A hunt through crystals of space group C2/c for a target minimum direct gap

Out of 11 crystals of space group C2/c, which one comes to a minimum direct gap of 3.01 eV, within 0.10 eV? We check the candidates one after another with HSE06 in VASP. The crystal structures were relaxed beforehand with PBEsol, a different method from the one used for these values. What we already know is the mean atomic mass of each crystal:

```
candidate  mean atomic mass (u)
Ca2VN3                     28.9
GaCuSi2O6                  28.5
AsO2                       35.6
PdP2                       56.1
InCuSi2O6                  33.1
BiO2                       80.3
Ge2SnO6                    40.0
ScTaO4                     48.3
Li2ZrO3                    25.5
MgC2                       16.1
SbO2                       51.3
```

Among crystals of space group C2/c, a higher mean atomic mass has mostly gone together with a smaller minimum direct gap in earlier results. That helps decide which candidate to try.

The first candidate is BiO2, with a minimum direct gap of 2.24 eV. That is too low, so the next pick has a lower mean atomic mass: PdP2, at 56.1 u. It gives 1.31 eV. So PdP2 went the wrong way. The rule of thumb does not always hold, and the mean atomic mass is only part of the picture. Since the value falls short, we look for a lower mean atomic mass and choose InCuSi2O6, with 33.1 u. Its result is 2.96 eV. That matches the target of 3.01 eV, so this crystal is the one the search was after.